Among 9 films with (100) faces, we look for one with an electron affinity of 4.0 eV within 0.1 eV, calculating the electron affinity with HSE06@PBE in GPAW for one candidate at a time. The crystal structures come from an earlier relaxation with PBEsol. For each candidate, the band gap is already known from earlier calculations:

| candidate | crystal structure | film | band gap (eV) |
|---|---|---|---|
| AlGaInN3(100) | P2_1 | 14.7 Å | 2.62 |
| SrCa2F6(100) | I4/mmm | 7.8 Å | 7.64 |
| Zn3SeS2(100) | Imm2 | 9.6 Å | 3.36 |
| Pb6TeSe2S3(100) | C2/m | 19.2 Å | 0.61 |
| CdPbSe2(100) | Pmn2_1 | 6.1 Å | 1.33 |
| Li3SbO4(100) | I4/mmm | 10.4 Å | 3.47 |
| ZnCl2(100) | Pna2_1 | 9.6 Å | 4.76 |
| MgSiO3(100) | C2/m | 15.5 Å | 5.10 |
| GaAlP2(100) | Pmn2_1 | 5.8 Å | 1.85 |

Among films with (100) faces, a larger band gap mostly goes with a smaller electron affinity, according to earlier results. The search uses this to pick the next candidate.

The first candidate is SrCa2F6(100), and its electron affinity comes out as 0.9 eV. We continue with CdPbSe2(100), whose band gap is smaller at 1.33 eV, because the last result is too low. This yields 4.0 eV. The value lies within the tolerance, so this is the crystal in question and no further candidates need checking.